**Target mean nearest-neighbour distance within crystals that contain tungsten: candidate search**

Which of 9 crystals that contain tungsten has a mean nearest-neighbour distance of 2.610 Å, within 0.020 Å? Candidates are calculated one after another with LDA in VASP. The mean atomic mass, already known for each candidate, is listed below.

```
candidate         mean atomic mass (u)
W2TeS3 (P-3m1)                    98.6
SrWSeO2 (P4/mmm)                  76.5
ZrWSeS3 (P3m1)                    75.0
CrWMo2O12 (Imm2)                  38.7
VW3 (Fm-3m)                      150.6
ReW (CsCl type)                  185.0
MgPt2W (P4/mmm)                  149.6
TaWGe (P4/nmm)                   145.8
TaNbW2CN3 (P4mm)                  86.9
```

The choice is guided by a trend seen in earlier results for crystals that contain tungsten: the mean atomic mass and the mean nearest-neighbour distance mostly rise together. For ZrWSeS3, the first candidate, the mean nearest-neighbour distance comes out as 2.488 Å. Since the value is too low, W2TeS3 is calculated next for its higher mean atomic mass of 98.6 u. The result is 2.449 Å. The result for W2TeS3 moved away from the target, against the rule of thumb, so the mean atomic mass is not all that counts. The search is continued. Since the value is too low, TaWGe is calculated next for its higher mean atomic mass of 145.8 u. The result is 2.615 Å. The search among the crystals ends here, since this one fulfils the condition.